At which share of Al replaced by Ga does the lattice parameter c of Al2PN (P3m1) reach 5.78 Å, within 0.01 Å? Calculations with PBEsol in VASP answer this. The choice of setting is limited to 0, 25, 50, 75 and 100 %.

First run: 100 %. Result: 5.84 Å. The first run sat at an end of the range. Its value was too high. So only the settings on one side are left. We try 75 % next and get 5.83 Å.

Right direction, not far enough. We continue to 25 % and get 5.80 Å. The last step helped, but more is needed. So the next run is at 0 %. It gives 5.77 Å. This is within the tolerance. The search ends.